The question for SiGeO4 (Fmmm) is at which pressure its density reaches 2.50 g/cm³, within 0.01 g/cm³. We are answering it with PBE calculations in GPAW. Only 0, 3, 6 and 12 GPa are open to us as settings for the runs.

We started at 0 GPa and got 2.26 g/cm³.

Our current value is too low, and pressure raises the density. That tells us which side to search, so the next setting was 6 GPa, giving 2.38 g/cm³.

Drawing a straight line through the last two results puts the target near 12.0 GPa. We ran the closest available setting, 12 GPa, and got 2.50 g/cm³.

We are now within the tolerance of the target, so no further runs are needed. In total the search took three runs.